The question here is which of 14 crystals that contain chromium has a transverse speed of sound of 2.5 km/s, within 0.1 km/s, with the transverse speed of sound calculated for one candidate at a time at the PET-OMat-S level in UPET 0.3.1. The mean nearest-neighbour distance of each candidate is known from earlier calculations and is listed in the following table.

```
candidate	structure	mean nearest-neighbour distance (Å)
Nb2CrMoN2	P4mm	2.124
CrFe3	P-6m2	2.429
TaV4CrO12	Cmmm	1.941
ZrTi3CrN5	Cm	2.074
Li2CrTe2	P-4m2	2.760
Cr12CdHgGe2	Fm-3	2.220
Cr2W2PN3	P3m1	2.144
CrW2MoN4	Cm	2.113
GdCrGe3	P6_3/mmc	2.605
K2MgCrF6	I4/mmm	2.190
HfCrWN3	P3m1	2.141
Cr2WMoN2	P4mm	2.047
LiCrTe2	P-3m1	2.810
Ca2TiCrO6	P4/mmm	2.071
```

The choice of candidates was guided by earlier results for crystals that contain chromium, in which a larger mean nearest-neighbour distance is mostly accompanied by a lower transverse speed of sound. The search starts with CrFe3, for which the calculation gives 3.3 km/s. Because the last value is too high, GdCrGe3 is chosen next for its larger mean nearest-neighbour distance of 2.605 Å, yielding 2.4 km/s. The crystal thus satisfies the requirement, and the search concluded after two runs.